Goal: find the biaxial strain in its plane that gives ZrHfTe2Se2 (single layer) a mean nearest-neighbour distance of 2.750 Å, to within 0.001 Å. Each run is a PET-MAD-S 1.6 calculation in UPET. We can only run the calculations at -0.8, 0, +0.8 and +1.6 %.

The first run, at 0 %, gives 2.744 Å.

So far the result is too low. We know that stretching a crystal usually moves its atoms apart. This points to +0.8 %, which gives 2.750 Å.

This lies within the tolerance of the target. The search took two runs.